### Finding the biaxial strain in the (0001) plane that gives Al3CuIrMo3 (P3m1) the volume per atom we want

This example shows how to search for the biaxial strain in the (0001) plane that brings the volume per atom of Al3CuIrMo3 (P3m1) to 15.886 Å³, within 0.040 Å³. Each run is a PBEsol calculation in VASP. Runs are possible at -2, -1, 0, +1 and +2 %, and at no other settings in between or beyond these.

A first run at -1 % returns 15.230 Å³. So far the value is too low. Since stretching a crystal usually gives it more volume, the next setting to try is +1 %, which gives 15.649 Å³. Using a linear estimate based on the last two runs, the target should lie at about +2.1 %. We try +2 %, the nearest available setting, which gives 15.866 Å³. That falls within the tolerance, and the search is complete.

The table below lists every run described above, in the order in which they were carried out.

| strain (%) | volume per atom (Å³) |
|---|---|
| -1 | 15.230 |
| 1 | 15.649 |
| 2 | 15.866 |